The aim is a formation energy of 0.2182 eV/atom, within 0.0500 eV/atom, among 14 crystals that contain nickel. Each candidate gets its own PBEsol calculation in VASP 6.6.1. From earlier runs, the mean nearest-neighbour distance of each candidate is as follows.

| candidate | structure | mean nearest-neighbour distance (Å) |
|---|---|---|
| NiCu2Ag3Bi2 | R3m | 2.72 |
| Al2NiRu | P4mm | 2.52 |
| Ni3WO6 | R3 | 1.93 |
| Al7CoNi4Pt2 | Pm | 2.49 |
| AlCoNiIr | Pmmm | 2.56 |
| TiNiSi | P-62m | 2.40 |
| Ni2Sn | P6_3/mmc | 2.50 |
| Co4Ni3Cu | P-4m2 | 2.43 |
| V2CoNiSi2 | P-4m2 | 2.32 |
| Ca2MgNiO6 | P4/mmm | 2.01 |
| VNiAu | Imm2 | 2.57 |
| LaNi3Cu2 | P6/mmm | 2.51 |
| CoNiPd2Si4 | P4mm | 2.36 |
| NiPt7 | P2/m | 2.69 |

Within crystals that contain nickel, earlier results mostly pair a larger mean nearest-neighbour distance with a higher formation energy. The selection follows this.

The search starts with NiPt7, whose formation energy comes out at -0.0199 eV/atom.

The result lies below the target, so the search moves to a larger mean nearest-neighbour distance. NiCu2Ag3Bi2, at 2.72 Å, gives 0.2031 eV/atom.

That matches the target within tolerance, and the search ends with this crystal.